## Screening crystals of three elements for a target volume per atom

The goal is a volume per atom of 31.6 Å³, with a tolerance of 0.7 Å³. We go through 13 crystals of three elements one at a time and calculate the volume per atom with PBE in VASP 6.6.1.

We already know the mean atomic mass of each candidate. The values follow.

| candidate | structure | mean atomic mass (u) |
|---|---|---|
| TlBTe2 | P-6m2 | 117.6 |
| Ba3AlP | Pm-3m | 94.0 |
| CdSnSe2 | P4/mmm | 97.3 |
| CdHg2S3 | P6_3mc | 101.6 |
| LuY2N3 | P-3m1 | 65.8 |
| MgPtS3 | P6/mmm | 63.1 |
| Al5GaP6 | P31m | 32.5 |
| Zn3CdS4 | P-43m | 54.6 |
| Ga2SnSe | P3m1 | 84.3 |
| PrW2I2 | Fmmm | 152.5 |
| KBF3 | P6_3/mmc | 21.4 |
| HfWS4 | P-43m | 81.8 |
| Ca2TeSe | P4/mmm | 71.7 |

For crystals of three elements, earlier results indicate that the mean atomic mass and the volume per atom mostly rise together. The search therefore picks candidates by their mean atomic mass.

We start with Ca2TeSe, which gives 29.7 Å³. The result lies below the target. We move to a higher mean atomic mass and take HfWS4 (81.8 u), which yields 25.4 Å³. With HfWS4, the result moves the wrong way despite the rule of thumb. Other factors besides the mean atomic mass matter, and the search goes on. To bring the result up toward the target, we choose a higher mean atomic mass: CdHg2S3 with 101.6 u, giving 26.7 Å³. This is too low, so the next candidate has a higher mean atomic mass: TlBTe2, at 117.6 u. It gives 31.1 Å³. With this result, the crystal matches the target, and the search finishes.